# The pressure that gives Ba2SrTi3O9 (Cmmm) a chosen band gap

The target is a band gap of 1.837 eV for Ba2SrTi3O9 (Cmmm), within 0.008 eV. The setting to vary is pressure. Each run uses PBEsol in VASP 6.6.1. The settings at which a calculation may be performed are restricted to 0, 5, 10 and 20 GPa.

The first result is 1.788 eV. It comes from the run at 0 GPa. The first run used a setting at one end of the range. Its result was too low. Only settings on one side remain. The next run uses 5 GPa. It gives 1.836 eV. This result is within the tolerance. In total the search used two runs.